## Biaxial strain in the (001) plane as a route to a target minimum direct gap in SrTiO3 (cubic perovskite)

The biaxial strain in the (001) plane is varied until the minimum direct gap of SrTiO3 (cubic perovskite) comes to 2.067 eV, within 0.009 eV. The runs use PBEsol in the unnamed code. Only 0, +1.5, +3 and +4.5 % are possible as settings for the runs.

A first run at 0 % gives 2.193 eV. An end setting was tried first, and the value it gave lies above the target. The remaining candidates are therefore all on one side. +3 % is next and yields 2.068 eV. That lies within the tolerance around the target of 2.067 eV. The search stops here.